At which biaxial strain in the (010) plane does the density of CoRuSn2 (P2_1) reach 9.82 g/cm³, within 0.01 g/cm³? Calculations with PBE in Quantum ESPRESSO answer this. Runs are possible at -1, -0.5, 0, +0.5 and +1 %, and not at any setting in between.

Starting at -1 %, the calculation gives 9.84 g/cm³. It is known that stretching a crystal usually lowers its density. As the value obtained so far is too high, the search moves to -0.5 %, and the result there is 9.79 g/cm³. Between -1 % and -0.5 %, two neighbouring settings, the result passes the target of 9.82 g/cm³, yet neither run lands within the tolerance. The best available setting is -1 %, which gives 9.84 g/cm³. Joining the two results with a straight line suggests about -0.80 %.